Which of the elemental crystals has the elastic constant C12 we want

The goal is to find, among 15 elemental crystals, one with an elastic constant C12 of 100 GPa to within 7 GPa. We compute the elastic constant C12 candidate by candidate, using CHGNet 0.3.0 in the chgnet package. Earlier calculations have the mean nearest-neighbour distance for all the candidates, listed below.

```
candidate  structure  mean nearest-neighbour distance (Å)
Nb               bcc                                2.884
Fe               bcc                                2.466
Ti               hcp                                2.890
Rh               fcc                                2.720
Pd               fcc                                2.795
Ac               fcc                                4.006
Mo               bcc                                2.744
C            diamond                                1.547
Sn           diamond                                2.882
Ta               bcc                                2.879
Sb               fcc                                3.387
Au               bcc                                2.869
Se             Pm-3m                                2.794
Au               fcc                                2.950
Al               fcc                                2.859
```

So for elemental crystals, earlier results say the mean nearest-neighbour distance and the elastic constant C12 mostly move in opposite directions. A larger mean nearest-neighbour distance tends to mean a lower elastic constant C12, and we pick on that basis.

Our first calculation is for Nb, which comes to 116 GPa. The value is too high. A crystal with a larger mean nearest-neighbour distance is taken next, Au (fcc) (2.950 Å), and gives 103 GPa. So the search is over, since this crystal is the one being looked for.